This section seeks the share of As replaced by P for which GaInAs2 (R3m) attains a lattice parameter b of 4.1521 Å, allowing a deviation of 0.0080 Å. The lattice parameter b is calculated with PBEsol using VASP 6.6.1. Runs were possible at 0, 16.7, 66.7, 83.3 and 100 % only, and the discussion below is confined to these settings.

At 83.3 %, the initial calculation yields a value of 4.0216 Å. Because the value is too low and one run does not show which way to move, a second setting, 100 %, is tried. The result there is 3.9981 Å. Since the change went the wrong way, the setting is moved to the opposite side, to 66.7 %. The result there is 4.0490 Å. The previous step brought the value closer to the target without reaching it. Continuing in the same direction, a run at 16.7 % yields 4.1266 Å. A linear estimate based on the last two runs places the target near 0 %. The closest setting that can be used is 0 %, and there the result is 4.1543 Å. This is sufficiently close to the target value of 4.1521 Å, and the search ends here.